Matching a target minimum optical phonon frequency within a set of crystals of space group P-6m2 that contain bismuth

We have 13 crystals of space group P-6m2 that contain bismuth. We want one whose minimum optical phonon frequency is 84.20 cm⁻¹, give or take 2.00 cm⁻¹. The minimum optical phonon frequency comes from PET-OMat-S calculations in UPET, one crystal after another. From earlier calculations, the bulk modulus of each candidate is known:

```
candidate,bulk modulus (GPa)
InNi3Bi,111.42
Sc2TlBi3,33.18
Eu3BiP,27.27
Cr2BiSb,68.44
V6BiSb,117.07
Mn6GaBi,70.90
Sc2InBi3,43.01
Sr3BiP,24.51
Ti4GaBiC2,116.81
Cu2BiSb,72.24
Sc2GaBi3,44.76
Co2BiP,106.45
Mn3GaFe3Bi,63.89
```

Earlier results for crystals of space group P-6m2 that contain bismuth give a useful rule. A higher bulk modulus mostly comes with a higher minimum optical phonon frequency. So the bulk modulus guides the choice.

For Cr2BiSb, the first candidate, the minimum optical phonon frequency is 104.18 cm⁻¹. This is too high. So the next crystal should have a lower bulk modulus. We take Sc2TlBi3, with bulk modulus 33.18 GPa. It gives 42.64 cm⁻¹. A straight line through the last two results puts the target at a bulk modulus of about 56.99 GPa. Of the remaining candidates, Mn3GaFe3Bi comes nearest (63.89 GPa). It gives 83.54 cm⁻¹. The result is within the tolerance of the target. We have found the crystal.